Task: find the biaxial strain in the (100) plane at which the minimum direct gap of HfWO5 (Pm) reaches 1.10 eV, within 0.04 eV. We answer this with PBEsol calculations in SIESTA 5.4.2. We did not relax the structures with the same method. The relaxation was done before, with PBE. Only the settings -1.5, -0.75, 0, +0.75 and +1.5 % can be used for the runs.

First we calculate at 0 %. This gives 0.68 eV. Too low. With only one run, the direction is unknown. So we try -0.75 % next and get 0.86 eV. From the last two runs, a straight line points to about -1.75 %. We use -1.5 %, the nearest available setting. The result is 1.10 eV. We are close enough to 1.10 eV now, so we stop. In total we made three runs.